Calculations with r2SCAN+rVV10, run in the unnamed plane-wave code, are made one candidate at a time to find which of 12 crystals of two elements reaches a mean nearest-neighbour distance of 2.928 Å, within 0.040 Å.

Each candidate is listed here with its mean atomic mass, which needs no new calculation.

```
candidate,structure,mean atomic mass (u)
Y2O3,P-3m1,45
NiO2,I4_1/amd,30
Al5Co,I4/mcm,32
SeO2,P2_12_12_1,37
Se2C,Pnma,57
PtRu3,Cu3Au type,125
CdS,wurtzite,72
TiCo,P4/nmm,53
BN,P-6m2,12
Al3Ru2,P-3m1,57
InAg2,Cmcm,110
ZrC,zinc blende,52
```

For crystals of two elements, earlier results suggest that the mean atomic mass and the mean nearest-neighbour distance tend to rise together. Candidates with a higher mean atomic mass are therefore expected to have a larger mean nearest-neighbour distance.

The first candidate is TiCo, and its mean nearest-neighbour distance comes out as 2.536 Å.

The value falls short of the target, so the next choice is CdS, whose mean atomic mass is higher at 72 u. Its result is 2.532 Å.

Against expectation, CdS gives a value further from the target, so the mean atomic mass is only part of the picture. The search continues. To bring the value up, the search moves to a higher mean atomic mass. With 110 u, InAg2 is chosen, and it gives 2.916 Å.

That matches the target of 2.928 Å, so this is the crystal that was sought.